Finding the thickness of a film with (11-20) faces that gives InN (wurtzite) a set electron affinity

We calculate the electron affinity of InN (wurtzite) with PBE in VASP at several values of the thickness of a film with (11-20) faces until it equals 4.899 eV within 0.008 eV. All structures had been relaxed with PBEsol first. Runs are possible only at 5.3, 7.1, 8.8 and 10.6 Å.

Start at 5.3 Å, which gives 4.770 eV.

With the extreme setting the value is too low, which leaves settings on one side only. 7.1 Å comes next and gives 4.777 eV.

The trend is right but too small, so 8.8 Å follows and gives 4.898 eV.

The target of 4.899 eV is met within the tolerance, and the search stops here.

Each run described so far appears below, first to last.

```
thickness (Å)  electron affinity (eV)
5.3                             4.770
7.1                             4.777
8.8                             4.898
```